Selecting by elastic constant C11 among crystals of four elements

I sought, among 14 crystals of four elements, a crystal with an elastic constant C11 of 49.73 GPa within 10.00 GPa. The elastic constant C11 was computed with PBEsol in VASP, one candidate at a time. The table below gives the mean nearest-neighbour distance for each candidate, as obtained in earlier calculations.

\begin{tabular}{lrr}
\hline
candidate & structure & mean nearest-neighbour distance (Å) \\
\hline
Hf2TaC2N & P-3m1 & 2.2477 \\
AlB2SbP2 & I-4m2 & 2.1349 \\
CaAl2SnO6 & R-3 & 1.9546 \\
Cd2HgTe2S & P3m1 & 2.6769 \\
AlGaIn2Se6 & P-6m2 & 2.5669 \\
CsLiNb2O6 & P4/mmm & 2.1672 \\
Na3CaLuSe4 & P-43m & 2.7572 \\
In4SbAs2P & P3m1 & 2.6283 \\
GaIn2Sb2As & P3m1 & 2.6512 \\
CuAgPdSn & F-43m & 2.7436 \\
MgGeSnS3 & P3m1 & 2.6830 \\
CdCoNiGe & P4mm & 2.4988 \\
AlGa2InSb4 & R3m & 2.6723 \\
TaNbTl2O6 & P4/mmm & 2.1826 \\
\hline
\end{tabular}

For crystals of four elements, previous results indicate that the elastic constant C11 is mostly lower when the mean nearest-neighbour distance is larger. This tells me which candidate to take next. I began with GaIn2Sb2As, for which the elastic constant C11 comes out as 82.13 GPa. Too high. The next choice is therefore Cd2HgTe2S, with a larger mean nearest-neighbour distance of 2.6769 Å. Its result is 68.26 GPa. This is too high, so I turned to a crystal with a larger mean nearest-neighbour distance: MgGeSnS3, whose mean nearest-neighbour distance is 2.6830 Å. It gives 118.18 GPa. The result for MgGeSnS3 moved away from the target, contrary to the rule of thumb, so the mean nearest-neighbour distance is evidently not all that matters. I continue the search nonetheless. Since the value exceeds the target, the next candidate should have a larger mean nearest-neighbour distance. I chose Na3CaLuSe4 (2.7572 Å) and obtained 50.75 GPa. I stop here, since this crystal meets the target of 49.73 GPa.